We search 12 films with (100) faces for a density of states near the Fermi level of 0.525 states/eV per atom. The tolerance is 0.020 states/eV per atom. Candidates are calculated one at a time with PBE in VASP. Previous calculations already give one property for each candidate. That property is the mean nearest-neighbour distance. The table shows it.

```
candidate	crystal structure	film	mean nearest-neighbour distance (Å)
TaMnSi4(100)	C2/m	11.7 Å	2.48
MgCu2O3(100)	Pmmn	6.1 Å	1.90
CaMnSi(100)	P4/nmm	5.9 Å	2.56
ScTi2Ni3(100)	–	8 Å, Sc at the surface	2.51
VWO4(100)	Cmmm	10.0 Å	1.91
TiWO4(100)	Cmmm	10.0 Å	1.92
TaAl2Ni(100)	I-4m2	5.7 Å	2.61
AuSn2Pb2(100)	Aea2	13.9 Å	2.88
TaMo(100)	Cmmm	9.7 Å	2.70
ZrTiSi2(100)	–	8 Å, Ti at the surface	2.51
MgMn2Ir(100)	Ama2	6.7 Å	2.67
CoCuSi2(100)	Pmn2_1	3.4 Å	2.22
```

For films with (100) faces, mean nearest-neighbour distance and density of states near the Fermi level tend to rise together. A larger mean nearest-neighbour distance mostly means a higher density of states near the Fermi level. This trend steers the search.

The first candidate is ZrTiSi2(100). Its density of states near the Fermi level comes out as 0.583 states/eV per atom. Too high. The next choice is TaMnSi4(100), whose mean nearest-neighbour distance is smaller, at 2.48 Å. Its result is 0.508 states/eV per atom. This crystal is the one sought. The search took two runs.